Among 12 crystals of space group R3m, we want one with a density of 6.75 g/cm³, accepting a deviation of up to 0.20 g/cm³. The candidates are run one by one with PBE in VASP 6.6.1. Below is the mean atomic mass of each candidate, which is available before any of the new calculations.

| candidate | mean atomic mass (u) |
|---|---|
| CdSiAs2 | 72.6 |
| CsLiNb2O6 | 42.2 |
| Si3Ge2Sn3 | 73.2 |
| Zr3N2 | 60.3 |
| Co3Sn2SeS | 75.0 |
| SrAg4TeC | 94.1 |
| Y3ZnTlAs3P | 88.0 |
| GaAg3Au3Sb | 138.3 |
| GaAuAsP | 93.1 |
| AlInAs2 | 72.9 |
| AlGa3AsP3 | 50.5 |
| Al4As3P | 45.5 |

Within crystals of space group R3m, earlier results link a higher mean atomic mass to a higher density in most cases. This relation shapes the choice of candidates. We started with AlGa3AsP3, which gives 3.90 g/cm³. Too low. We therefore moved to a higher mean atomic mass and took Y3ZnTlAs3P, with 88.0 u. It yields 4.55 g/cm³. That is too low, so the next candidate should have a higher mean atomic mass. We chose SrAg4TeC, whose mean atomic mass is 94.1 u, and it gives 7.26 g/cm³. A straight line through the last two results puts the target at a mean atomic mass of about 93.0 u. Of the remaining candidates, GaAuAsP (93.1 u) comes nearest, and it gives 6.86 g/cm³. The target is reached by GaAuAsP, at 6.86 g/cm³. In total the search took four runs.